The task is to find the pressure at which the density of ScAlGa2O6 (Cm) reaches 4.96 g/cm³, within 0.01 g/cm³. This is answered by calculations with SevenNet-0+D3(BJ) in SevenNet 0.13.0. Only the settings 0, 2.5, 5 and 10 GPa are available for the runs.

The search begins at 0 GPa, where the result is 4.88 g/cm³. The current value is too low. It is known that pressure raises the density, so the search continues with 5 GPa, which yields 5.04 g/cm³. Taking the last two runs and assuming a straight line, the target is expected near 2.5 GPa. The nearest possible setting is 2.5 GPa, and it gives 4.96 g/cm³. This result is acceptable within the tolerance, which ends the search.